### Screening crystals that contain manganese for a chosen maximum atomic spin moment

We search 12 crystals that contain manganese for one with a maximum atomic spin moment of 2.65 μB, within 0.06 μB. Each candidate is calculated separately with PBE+D2 in Quantum ESPRESSO. Geometries were taken from an earlier relaxation with PBEsol. We already have the density of states near the Fermi level of every candidate from earlier calculations. The table shows them.

| candidate | DOS within 0.2 eV of the Fermi level (states/eV per atom) |
|---|---|
| MnPd2As (Heusler) | 0.37 |
| CaMn2Te3 (P-3m1) | 0.35 |
| CaMn2Se3 (P-3m1) | 0.22 |
| LiMnPd2 (Heusler) | 0.28 |
| CaMn2S3 (P-3m1) | 0.30 |
| MnZn3 (Cu3Au type) | 0.54 |
| MnCuPd2 (Heusler) | 0.26 |
| MnNi3 (Cu3Au type) | 0.99 |
| MnPd2Sb (Heusler) | 0.42 |
| Sr2MnFeO6 (P4/mmm) | 0.25 |
| MgMnGe (P4/nmm) | 0.53 |
| MgMnSb2 (P4/nmm) | 0.52 |

Earlier results for crystals that contain manganese show that a higher density of states near the Fermi level mostly goes with a smaller maximum atomic spin moment. This guides the choice. For MgMnSb2, the first candidate, the maximum atomic spin moment is 3.19 μB. Too high. Next is MnZn3, whose density of states near the Fermi level is higher, at 0.54 states/eV per atom. The result is 2.68 μB. This crystal fits, and the search is done after two runs.